# Strain along [001] under uniaxial stress needed to reach a target density in Mn2Co3Ni3 (P-4m2)

We look for the strain along [001] under uniaxial stress at which the density of Mn2Co3Ni3 (P-4m2) equals 8.686 g/cm³, allowing a tolerance of 0.004 g/cm³. The answer comes from calculations with PBE in VASP. For this question, results exist at -1, 0, +1 and +2 % only.

A first calculation at 0 % yields 8.665 g/cm³.

Because stretching a crystal usually lowers its density, a result that is too low tells us which side to search on. The next run uses -1 % and gives 8.687 g/cm³. Since this lies within the tolerance, the search is finished.